# A search among crystals that contain nitrogen for a crystal with a given shear modulus

We look for a crystal among 15 crystals that contain nitrogen whose shear modulus is 34.45 GPa, to within 5.00 GPa. Each candidate is calculated separately with PET-MAD-S 1.6, using UPET. The table below lists the formation energy of each candidate, known from earlier calculations.

```
candidate	structure	formation energy (eV/atom)
SrLiN	P4_2/mmc	-0.6452
Ta4CN2	I4/mmm	-0.9187
TiMoN2	P-3m1	-1.1519
Hf3Mo3CN5	P2/m	-1.0014
LiTaNCl	P-6m2	-0.9994
GaIn4BN6	Cm	-0.2690
RbN3	P4/mmm	-0.2153
Sc5PN4	I4/m	-1.9258
Zr2HfTiN4	Cmme	-1.9387
Y2ScInN4	Cm	-1.5220
TiNbCN	P3m1	-0.9140
Zr3WMo2N6	P3m1	-0.9333
Ti6NbN7	R-3m	-1.8720
Ru3WN4	P-3m1	0.2585
Zr3NbMo2N6	Cm	-1.2203
```

The choice is guided by earlier results for crystals that contain nitrogen. In those, crystals with a higher formation energy mostly show a lower shear modulus.

For Y2ScInN4, the first candidate, the shear modulus is 101.05 GPa. We are above the target and go to a higher formation energy: the calculation for SrLiN, with a formation energy of −0.6452 eV/atom, yields 30.98 GPa. This crystal is therefore the one we were looking for, and the search ends after two runs.